We want to find the pressure at which AlNi3 (Cu3Au type) has a volume per atom of 10.239 Å³, to within 0.030 Å³, using PBEsol in VASP 6.6.1. Because runs can only be done at 0, 4, 8, 12 and 16 GPa, the question has to be settled at one of these settings.

The first run, at 0 GPa, gives 10.893 Å³. Our current value is too high. Physics points the way here: pressure lowers the volume per atom. Following that, we moved to 8 GPa and obtained 10.504 Å³. A straight line through the last two runs reaches the target at about 13.4 GPa. The nearest available setting is 12 GPa, and it gives 10.336 Å³. From a straight line through the previous two points, the target should lie at roughly 14.3 GPa. Running at the nearest setting, 16 GPa, gives 10.180 Å³. We have to stop here without a match. The settings 12 GPa and 16 GPa sit next to each other, and their results bracket the target of 10.239 Å³, but both miss it by more than the tolerance allows. The better one is 16 GPa, at 10.180 Å³, and a straight line between them crosses the target near 14.5 GPa.